We want to find the pressure at which ScAgC2 (P4/nmm) attains a lattice parameter c of 7.821 Å, to within 0.006 Å. This is done with a series of calculations using PBE in VASP. Runs can be made at 0, 2, 4 and 6 GPa, but not at values in between or beyond these.

Starting at 2 GPa, we obtain 7.895 Å. The result up to this point is too high. It is known that pressure usually shortens the lattice parameters, so the setting has to be shifted accordingly, and with 6 GPa the calculation gives 7.818 Å. The result is close enough to the target value of 7.821 Å to fall within the tolerance, and the search is complete after two runs.